We search 13 crystals of space group P4/mmm for an elastic constant C33 of 305.0 GPa, allowing 10.0 GPa. The elastic constant C33 of each candidate is computed separately with SevenNet-0 in SevenNet 0.13.0. Earlier calculations give the mean nearest-neighbour distance of each candidate:

| candidate | mean nearest-neighbour distance (Å) |
|---|---|
| TaCo2Cu | 2.507 |
| KHf2BiO6 | 2.221 |
| TiCrN2 | 2.102 |
| CoCuMo2 | 2.608 |
| Rb2Sn2O5 | 2.246 |
| Ba2Ca2Zn3HgO8 | 2.170 |
| In2TeSe | 3.064 |
| BaHf2PbO6 | 2.258 |
| Sc3GaN4 | 2.189 |
| Mg6ZnSn | 3.060 |
| CrGa2Fe | 2.540 |
| SrCaSn2O6 | 2.209 |
| SrZrAl2O6 | 2.000 |

Among crystals of space group P4/mmm, a larger mean nearest-neighbour distance has mostly gone with a lower elastic constant C33 in earlier results, and the search uses this as a guide.

The first result, for Mg6ZnSn, is 54.2 GPa. Too low. The next choice is CrGa2Fe, whose mean nearest-neighbour distance of 2.540 Å is smaller, and its result is 139.4 GPa. The value is short of the target, so we pick Sc3GaN4, whose mean nearest-neighbour distance is smaller at 2.189 Å. The calculation gives 366.1 GPa. Linear estimate from the last two results: a mean nearest-neighbour distance of about 2.284 Å. The nearest remaining candidate, BaHf2PbO6 at 2.258 Å, gives 309.4 GPa. With this, the crystal that was looked for is found.